## Tuning the volume per atom of Ti4MoN5 (R-3m) by biaxial strain in the (0001) plane

This section asks which biaxial strain in the (0001) plane gives Ti4MoN5 (R-3m) a volume per atom of 9.49 Å³, within 0.02 Å³, and answers it with PET-OMat-S calculations in UPET. Calculations can be done at -2, -1, 0, +1 and +2 % and at no other setting.

Starting at 0 %, the result is 9.70 Å³. It is known that stretching a crystal usually gives it more volume. With the current value too high, the search continues at −1 %, which yields 9.60 Å³. A straight line through the last two runs reaches the target at about −2.1 %. The nearest setting available is −2 %, which gives 9.50 Å³. This agrees with 9.49 Å³ to within the tolerance, and the search is complete.

For reference, the runs are listed below in the sequence in which they were performed.

```
strain (%),volume per atom (Å³)
0,9.70
-1,9.60
-2,9.50
```